## Ta3AgW4 (Pm) and its lattice parameter b: a scan of pressure

The aim is to find the pressure at which the lattice parameter b of Ta3AgW4 (Pm) reaches 4.600 Å, to within 0.006 Å. This is determined from calculations with PBE in VASP 6.6.1. Calculations are available only at 0, 5, 10 and 15 GPa.

The initial calculation, at 15 GPa, returns 4.557 Å.

At this stage the result is too low. It is known that pressure usually shortens the lattice parameters, so the search moved to 10 GPa, which gave 4.587 Å.

Still short of the target, though in the right direction. Going further, to 5 GPa, gives 4.619 Å.

Neither 5 GPa nor 10 GPa gives a result within the tolerance, although the target, 4.600 Å, lies between them. The closer of the pair is 10 GPa, at 4.587 Å. Interpolating linearly between them gives an estimate of about 8.0 GPa.